Calculations with PET-MAD-S 1.6 in UPET are used to determine the strain along [11-20] under uniaxial stress at which the mean nearest-neighbour distance of MgSe (wurtzite) equals 2.5750 Å, within 0.0010 Å. Calculations can be carried out at the following settings only: -2.25, -1.5, -0.75 and 0 %.

The first run, at -2.25 %, gives 2.5659 Å. It is known that stretching a crystal usually moves its atoms apart. With the current value too low, the setting is therefore moved to -0.75 %, and 2.5733 Å is obtained. The last step went in the right direction but not far enough, so the setting is moved further, to 0 %. This gives 2.5781 Å. The target of 2.5750 Å cannot be met with the available settings. It falls between the results for the adjacent settings -0.75 % and 0 %, neither of which is close enough. The setting -0.75 % is the nearest, with 2.5733 Å. By straight-line interpolation, the target would be reached at about -0.48 %.